The question is which of 14 crystals of space group R3m has a volume per atom of 23.5 Å³, within 0.7 Å³. We calculate the volume per atom for one candidate at a time, with PET-OMAD-S in UPET 0.3.1. We already know the mean atomic mass of all candidates, as listed here.

```json
[
  {"candidate": "In2BiSb", "mean atomic mass (u)": 140.09},
  {"candidate": "AlIn4Sb4As", "mean atomic mass (u)": 104.82},
  {"candidate": "SnPb4Te4Se", "mean atomic mass (u)": 153.69},
  {"candidate": "HfGeSnC", "mean atomic mass (u)": 95.46},
  {"candidate": "Cd5Te3Se2", "mean atomic mass (u)": 110.28},
  {"candidate": "Mg3Hg4Se5S2", "mean atomic mass (u)": 95.30},
  {"candidate": "MoSiC2", "mean atomic mass (u)": 37.01},
  {"candidate": "YAlAsP", "mean atomic mass (u)": 55.45},
  {"candidate": "Al3Ga2Sb4As", "mean atomic mass (u)": 78.24},
  {"candidate": "K2Ba3Ca3", "mean atomic mass (u)": 76.30},
  {"candidate": "Si3Ge5Sn2", "mean atomic mass (u)": 68.48},
  {"candidate": "Ga4Sb2AsP", "mean atomic mass (u)": 78.54},
  {"candidate": "Ga5Sb2As3", "mean atomic mass (u)": 81.69},
  {"candidate": "Ga2In3AsP4", "mean atomic mass (u)": 68.27}
]
```

For crystals of space group R3m, earlier results indicate that the volume per atom is mostly larger when the mean atomic mass is higher. The next candidate is chosen with this in mind.

Run 1: MoSiC2, which gives 11.4 Å³. The value falls short of the target. A candidate with a higher mean atomic mass is Al3Ga2Sb4As (78.24 u), and its result is 27.6 Å³. Joining the two latest results by a straight line, we expect the target near a mean atomic mass of 67.81 u. We take Ga2In3AsP4, whose mean atomic mass of 68.27 u is nearest, and obtain 23.8 Å³. This crystal is therefore the one we were looking for, and the search ends after three runs.